## Selecting among crystals that contain aluminium by formation energy

Among 15 crystals that contain aluminium, one is sought whose formation energy is -1.40 eV/atom, within 0.10 eV/atom. Each candidate is calculated in turn, using PBEsol in SIESTA 5.4.2.

The table lists each candidate with its mean atomic mass, which is already known.

| candidate | structure | mean atomic mass (u) |
|---|---|---|
| AlGa2BiN4 | Pm | 53.9 |
| AlInAsP | Pmm2 | 61.9 |
| BaHfAl2O6 | P4/mmm | 46.6 |
| TaAlO4 | I4_1/a | 45.3 |
| TiTaAl9W | Fmm2 | 54.6 |
| Al3GaO6 | Cm | 24.7 |
| NaLaAl2Ge2 | Pmm2 | 60.2 |
| Al2GaN3 | Cm | 27.6 |
| ZnAl4CdSe8 | C2 | 65.5 |
| Al3Ag | R-3m | 47.2 |
| YAl4N5 | Immm | 26.7 |
| AlGaSbP | P3m1 | 62.4 |
| Nb3Al5 | Pmmm | 51.7 |
| Al2NiRu | Heusler | 53.4 |
| TaNb2Al7Ni2 | Cm | 56.1 |

For crystals that contain aluminium, a higher mean atomic mass mostly goes with a higher formation energy. The search uses this as a guide. The search begins with AlGaSbP, which gives -0.18 eV/atom. Since this is too high, Al3Ag is chosen next. Its mean atomic mass, 47.2 u, is lower. It gives -0.05 eV/atom. The result for Al3Ag moved away from the target. This goes against the rule of thumb. So the mean atomic mass is not all that counts. The search goes on. Since the result is above the target, we pick Al2GaN3 with its lower mean atomic mass of 27.6 u. That gives -1.37 eV/atom. That matches the target. No further crystal needs to be checked.